Question: which share of P replaced by As brings the shear modulus of ZnSiP2 (I-42d) to 45.51 GPa, within 0.50 GPa? We use PET-OMAD-S calculations in UPET 0.3.1 to find out. The available settings are 0, 25, 50, 75 and 100 %. No other values can be used.

We start at 25 %. The result is 49.97 GPa. Too high. With only one run, the direction is unknown. So we try 75 % next and get 45.19 GPa. This lies within the tolerance. The search took two runs.